The biaxial strain in the (110) plane is sought at which the density of AlNi (CsCl type) comes to 6.20 g/cm³, within 0.01 g/cm³. The density is calculated with EAM in LAMMPS. Only the settings -1.6, -0.8, 0, +0.8 and +1.6 % are available for calculation.

Run 1 (0 %): 6.26 g/cm³.

The value so far is too high. Since stretching a crystal usually lowers its density, the next setting is +1.6 %, on the side this indicates. It gives 6.13 g/cm³.

By a straight line through the last two points, the target lies at about +0.74 %. Next run at +0.8 %, the nearest possible setting, gives 6.20 g/cm³.

This is within the tolerance, and the search ends.